# The electron affinity of films that contain potassium: a targeted search

Which of 16 films that contain potassium has an electron affinity of 1.891 eV, within 0.100 eV? We answer this by calculating one candidate at a time with HSE06@PBE in GPAW. The calculations used structures that had first been relaxed with PBEsol. The table below lists the band gap of each candidate, known from earlier calculations.

```
candidate        crystal structure                    film  band gap (eV)
KSr2AsI2(11-20)              P-6m2                   4.5 Å            1.8
KLuF4(11-20)                  R-3m                   7.7 Å            8.8
KBrO4(001)                  I4_1/a                  13.0 Å            5.2
KCl(110)                         –   9 Å, K at the surface            5.7
KNaSe(110)            half-Heusler                   5.2 Å            2.8
CsKS(110)             half-Heusler                  13.7 Å            2.6
KInS2(110)                   I-42d                  10.1 Å            3.2
KNa2SbS4(001)                I-42m                   3.9 Å            3.5
K2Be2AsP(11-20)              P-6m2                   7.6 Å            2.3
K3AuGe4(100)                  Pmmn                  16.4 Å            0.6
K2Na3Cl5(001)                    –  14 Å, K at the surface            5.9
KLaHf2O6(100)                I-42m                  11.4 Å            5.5
K2Tl3I5(110)                     –  15 Å, K at the surface            2.4
K2MgCl4(100)                I4/mmm                   7.4 Å            5.5
KIO3(010)                   P2_1/m                  12.7 Å            4.7
KNaCl2(110)                      –  9 Å, Na at the surface            5.4
```

Earlier results for films that contain potassium show that those with a larger band gap mostly have a smaller electron affinity. This guides the choice of the next candidate.

The first calculation, for KInS2(110), gives 2.832 eV. Since we are above the target, we move to a larger band gap. KNaCl2(110), at 5.4 eV, gives 1.922 eV. This value matches the target of 1.891 eV, so the crystal is the one sought, and we stop here.